### Finding the strain along [0001] under uniaxial stress that gives Hf3Nb3Al2C4 (P-3m1) a target volume per atom

Which strain along [0001] under uniaxial stress brings the volume per atom of Hf3Nb3Al2C4 (P-3m1) to 14.32 Å³, within 0.01 Å³? The answer is sought with PET-MAD-S 1.6 in UPET 0.3.1. Calculations are available only at the following settings: -1.5, -0.75, 0, +0.75 and +1.5 %.

The first run, at 0 %, gives 14.27 Å³.

The value so far is too low. Since stretching a crystal usually gives it more volume, the next run moves to +1.5 %, which gives 14.39 Å³.

The linear estimate from the last two runs is about +0.63 %. We take +0.75 %, the nearest setting available, and obtain 14.33 Å³.

Here the result meets the tolerance, and the search ends.

The following table summarises each of these runs in the order in which they were made.

\begin{tabular}{lr}
\hline
strain (\%) & volume per atom (Å³) \\
\hline
0 & 14.27 \\
1.5 & 14.39 \\
0.75 & 14.33 \\
\hline
\end{tabular}